Which of 12 point defects in crystals that contain gallium has a maximum gap near the Fermi level of 2.5 eV, within 0.1 eV? To answer this, we calculated the maximum gap near the Fermi level of the candidates one at a time, with HSE06 in the unnamed plane-wave code.

Previous calculations provide the distance to the site's neighbours for all candidates, which are summarised in the table that follows.

| candidate | crystal structure | defect | mean distance to neighbours (Å) |
|---|---|---|---|
| GaInO3 | P6_3/mmc | 12.5% Al | 1.8777 |
| ZnGa2S4 | P-42m | As-doped, cell of 28 atoms | 2.4237 |
| GaInTe2 | I4/mcm | 6.25% S | 2.2967 |
| GaN | wurtzite | 4.17% Re | 2.0375 |
| Ga4CdSb4Se | R3m | I-doped, cell of 40 atoms | 2.9936 |
| Ga4SnSb2Te | I-42m | Se-doped, cell of 32 atoms | 2.6272 |
| Ga2In5As5P2 | R3m | Ge-doped, cell of 42 atoms | 2.5511 |
| GaAgTe2 | I-42d | Ge-doped, cell of 32 atoms | 2.7464 |
| Ga2TeS2 | I4_1md | Bi-doped, cell of 40 atoms | 2.7121 |
| InGaZnO4 | R3m | Co-doped, cell of 28 atoms | 1.9817 |
| GaCuHg2S4 | I-4 | 10% Ag | 2.5502 |
| GaHgSbTe | R3m | 25% Se | 2.6958 |

Among point defects in crystals that contain gallium, a larger distance to the site's neighbours has generally gone together with a smaller maximum gap near the Fermi level in earlier results, so the search was steered accordingly.

The search opened with Ge-doped Ga2In5As5P2, which gave 0.4 eV.

With the value below the target, we moved to GaInO3 with 12.5% Al, whose distance to the site's neighbours of 1.8777 Å is smaller, and found 3.4 eV.

Drawing a straight line through the two most recent results points to a distance to the site's neighbours of roughly 2.0797 Å. Among the candidates left, GaN with 4.17% Re lies closest, at 2.0375 Å, and its calculation returned 2.5 eV.

With this result the sought crystal had been found, and no further candidates were examined.